# Finding the pressure at which CoNiB (Fmmm) reaches a target mean nearest-neighbour distance

Target: a mean nearest-neighbour distance of 2.101 Å (tolerance 0.002 Å) for CoNiB (Fmmm), to be reached by adjusting the pressure. Method MACE-MPA-0, code MACE. Runs are possible at 0, 4, 8 and 16 GPa only.

Starting at 0 GPa gives 2.121 Å.

Because pressure usually brings the atoms closer together, a value that is too high calls for a move toward 8 GPa. That run gives 2.102 Å.

This is within the tolerance, and the search ends after two runs.